Target effective hole mass within crystals of three elements

The question is which of 11 crystals of three elements has an effective hole mass of 0.77 mₑ, within 0.06 mₑ. The effective hole mass is calculated for one candidate at a time with optB88-vdW in CP2K. The structures used here come from an earlier relaxation with PBEsol. Earlier calculations give the minimum direct gap of each candidate. The table lists these values.

| candidate | structure | minimum direct gap (eV) |
|---|---|---|
| Li4TiS4 | I-42m | 2.815 |
| Zn4Te3Se | P-43m | 1.044 |
| Zn5SeS4 | R3m | 1.584 |
| GaBP2 | R3m | 1.254 |
| LiInCl2 | P4/mmm | 2.689 |
| LiCuCl2 | P4/mmm | 1.496 |
| La2SeO2 | P-3m1 | 2.779 |
| BiSbS3 | C2 | 1.186 |
| Si4GeC5 | P3m1 | 3.111 |
| LaLuO3 | P3m1 | 4.502 |
| HfSiC2 | P6_3mc | 1.116 |

The choice of candidate follows a rule for crystals of three elements. In earlier results, a larger minimum direct gap mostly came with a larger effective hole mass.

The first candidate is Li4TiS4. Its effective hole mass comes out as 1.80 mₑ. The value is too high. The search moves to a smaller minimum direct gap. For Zn4Te3Se, with 1.044 eV, the result is 0.18 mₑ. If the last two results are joined by a straight line, the target corresponds to a minimum direct gap of roughly 1.689 eV. Among those not yet calculated, Zn5SeS4 (1.584 eV) is nearest, and the result is 0.39 mₑ. The linear estimate from the last two results is a minimum direct gap of roughly 2.561 eV. LiInCl2, with 2.689 eV, is the closest of those left, and its result is 0.80 mₑ. With this result the search is complete after four runs. This crystal is the answer.